The question is at which share of Ti replaced by Hf the lattice parameter a of TiB (Pnma) comes to 5.999 Å, within 0.008 Å. It was answered by calculations with MACE-MPA-0 using MACE. Results can be obtained at 0, 6.25, 12.5 and 25 %, and at no other settings.

At 25 %, the first calculation yielded 6.157 Å.

With the first run placed at the end of the range and its value found to be too high, the settings on one side were excluded. The calculation at 12.5 % followed and gave 6.080 Å.

Continuing in the same direction, a run was made at 6.25 %, which yielded 6.041 Å.

The change was in the correct direction but insufficient. A run at 0 %, further along, gave 5.999 Å.

This result is within the tolerance, so the search was concluded.